This section asks which biaxial strain in the (010) plane gives Ta2Nb2AsP3 (Cm) a strain normal to the plane of -1.988 %, within 0.200 %, and answers it with PBEsol calculations in VASP. Calculations can be done at -2.4, -1.2, +1.2 and +2.4 % and at no other setting.

At -1.2 %, the first run gives 1.040 %.

It is known that a crystal that is stretched in a plane usually gets thinner across it. With the current value too high, the search continues at +1.2 %, which yields -0.998 %.

The last two runs, joined by a straight line, point to about +2.4 %. At +2.4 %, the nearest setting available, the result is -1.930 %.

This is within the tolerance, and the search ends.